Question: what pressure gives Te (P3_121) a lattice parameter c of 5.9500 Å, within 0.0009 Å? The runs below use PBE+D3(BJ) as implemented in Quantum ESPRESSO 7.5. Runs are available at 0, 1.5, 3 and 4.5 GPa and at no other settings.

My first run is at 0 GPa. It gives 5.9577 Å. The value so far is too high. Since pressure usually shortens the lattice parameters, I moved to 3 GPa, which gives 5.9482 Å. The target lies between the results at 0 GPa and 3 GPa, so I run 1.5 GPa, between them. It gives 5.9525 Å. I stop here without a hit. The target, 5.9500 Å, falls between the results for the adjacent settings 1.5 GPa and 3 GPa, and neither result is close enough. I record 3 GPa as the closest, with 5.9482 Å, and a linear estimate of about 2.4 GPa for the point where 5.9500 Å would be reached.

For reference, I give the full list of runs in the order in which they were carried out.

| pressure (GPa) | c (Å) |
|---|---|
| 0 | 5.9577 |
| 3 | 5.9482 |
| 1.5 | 5.9525 |